Al8Si3C3 (Cm): finding the right share of Si replaced by Ge for a target mean nearest-neighbour distance

Take Al8Si3C3 (Cm). Which share of Si replaced by Ge gives it a mean nearest-neighbour distance of 2.1449 Å, to within 0.0005 Å? We'll find out by running PET-MAD-S 1.6 in UPET 0.3.1. Runs are possible at 0, 33.3, 66.7 and 100 %. That's the full list.

At 66.7 %, the result is 2.1491 Å. That's our starting point. The value is too high. To see which way it moves, we need a second run. At 100 % it's 2.1497 Å.

The value went the wrong way. So we switch sides and run 33.3 %. That comes out at 2.1450 Å. That is close enough to 2.1449 Å. The search is done after three runs.